Among 8 films that contain iron, we looked for one with a maximum atomic spin moment of 2.96 μB, allowing 0.03 μB, and evaluated the candidates one by one with revPBE in SIESTA. The crystal structures had been relaxed beforehand with PBEsol.

For each candidate the density of states near the Fermi level is already known from earlier calculations:

<table>
<tr><th>candidate</th><th>crystal structure</th><th>film</th><th>DOS within 0.2 eV of the Fermi level (states/eV per atom)</th></tr>
<tr><td>Fe2CoPd(110)</td><td>P4/mmm</td><td>3.8 Å</td><td>0.9</td></tr>
<tr><td>Fe4Ni(100)</td><td>C2/m</td><td>17.2 Å</td><td>0.9</td></tr>
<tr><td>SrFe2O3(100)</td><td>Cmmm</td><td>3.8 Å</td><td>0.5</td></tr>
<tr><td>FePd3(111)</td><td>Cu3Au type</td><td>8.8 Å</td><td>0.8</td></tr>
<tr><td>Fe2Ni3Pd3(111)</td><td>–</td><td>8 Å, Pd at the surface</td><td>0.7</td></tr>
<tr><td>FeCoO2(110)</td><td>P4/mmm</td><td>4.2 Å</td><td>0.5</td></tr>
<tr><td>Mn2CrFeAs4(010)</td><td>–</td><td>12 Å, Fe at the surface</td><td>0.7</td></tr>
<tr><td>Fe3Ni(111)</td><td>Cu3Au type</td><td>8.1 Å</td><td>1.1</td></tr>
</table>

For films that contain iron, earlier results show a smaller maximum atomic spin moment mostly where the density of states near the Fermi level is higher, so this trend guides the search. Starting with Fe2Ni3Pd3(111), we obtain 3.12 μB. Too high, so a higher density of states near the Fermi level was needed next. FePd3(111), with a density of states near the Fermi level of 0.8 states/eV per atom, yields 3.42 μB. With FePd3(111) the value moved the wrong way, so the density of states near the Fermi level is not the only factor at work, and we carried on with the remaining candidates. Since the result is too high, we chose Fe3Ni(111), whose density of states near the Fermi level is higher at 1.1 states/eV per atom, and obtained 2.72 μB. The value is below the target, and the next candidate therefore has a lower density of states near the Fermi level. For Fe2CoPd(110), with 0.9 states/eV per atom, the result is 2.97 μB. With this the target of 2.96 μB is met within the tolerance, and this crystal is the answer.